Which of 13 films with (11-20) faces that contain germanium has an electron affinity of 3.332 eV, within 0.040 eV? To answer this, the electron affinity is calculated with PBE in GPAW 26.7.0 for one candidate after another.

Earlier calculations give the band gap of each candidate, as listed below.

```json
[
  {"candidate": "ZnGeSeC(11-20)", "crystal structure": "R3m", "film": "3.5 Å", "band gap (eV)": 1.58},
  {"candidate": "SiGe3(11-20)", "crystal structure": "R3m", "film": "6.0 Å, H-capped", "band gap (eV)": 1.34},
  {"candidate": "SiGePbC(11-20)", "crystal structure": "R3m", "film": "3.9 Å", "band gap (eV)": 0.82},
  {"candidate": "GeSn3(11-20)", "crystal structure": "P3m1", "film": "4.5 Å, H-capped", "band gap (eV)": 2.16},
  {"candidate": "Si3Ge(11-20)", "crystal structure": "R3m", "film": "3.9 Å, H-capped", "band gap (eV)": 2.13},
  {"candidate": "CaAl2Ge2(11-20)", "crystal structure": "P-3m1", "film": "8.4 Å", "band gap (eV)": 0.35},
  {"candidate": "SiGe5(11-20)", "crystal structure": "P3m1", "film": "6.1 Å, H-capped", "band gap (eV)": 1.27},
  {"candidate": "SiGe2Pb3(11-20)", "crystal structure": "P3m1", "film": "4.5 Å", "band gap (eV)": 0.36},
  {"candidate": "Ge3Sn(11-20)", "crystal structure": "P3m1", "film": "6.3 Å, H-capped", "band gap (eV)": 1.68},
  {"candidate": "Si2GeSn(11-20)", "crystal structure": "P3m1", "film": "10.3 Å, H-capped", "band gap (eV)": 1.07},
  {"candidate": "SiGe4Sn(11-20)", "crystal structure": "P3m1", "film": "6.2 Å, H-capped", "band gap (eV)": 1.17},
  {"candidate": "NaGeN(11-20)", "crystal structure": "P6_3mc", "film": "9.3 Å", "band gap (eV)": 0.94},
  {"candidate": "Si3GeSnC3(11-20)", "crystal structure": "P3m1", "film": "6.8 Å", "band gap (eV)": 0.44}
]
```

The selection is guided by a trend seen in earlier results for films with (11-20) faces that contain germanium: a larger band gap mostly comes with a smaller electron affinity.

We start with SiGe2Pb3(11-20), which gives 4.053 eV.

This is too high, so the next candidate has a larger band gap: SiGe5(11-20), whose band gap is 1.27 eV. It gives 3.400 eV.

A linear estimate puts the target at a band gap of about 1.36 eV. Of the remaining crystals, SiGe3(11-20) comes closest with 1.34 eV, and its calculation gives 3.357 eV.

This is the crystal the search was looking for.